The task is to find, among 12 crystals of space group I-4, a crystal with a minimum direct gap of 0.5 eV, to within 0.1 eV, calculating one candidate at a time with r2SCAN+D3(BJ)-ATM in the unnamed code. Each candidate's formation energy is already known from earlier calculations, and the table below lists them:

| candidate | formation energy (eV/atom) |
|---|---|
| YV2InO8 | -2.769 |
| Mg2VGaP4 | -0.417 |
| MgAg2GeSe4 | -0.535 |
| YScV2O8 | -3.209 |
| YV2AlO8 | -2.885 |
| ZnAg2SnS4 | -0.549 |
| SrCdSn2P4 | -0.316 |
| In5As4P | -0.370 |
| LuYV2O8 | -3.275 |
| YV2GaO8 | -2.678 |
| MgCdSn2P4 | -0.292 |
| CaCdSn2P4 | -0.345 |

What guides the choice is a trend in earlier results for crystals of space group I-4: where the formation energy is higher, the minimum direct gap is mostly smaller.

1. Our first pick is YV2AlO8. It comes out at 2.5 eV.
2. The value lies above the target. A crystal with a higher formation energy should help, so SrCdSn2P4 (-0.316 eV/atom) is next, giving 0.5 eV.

So this is the crystal we were looking for.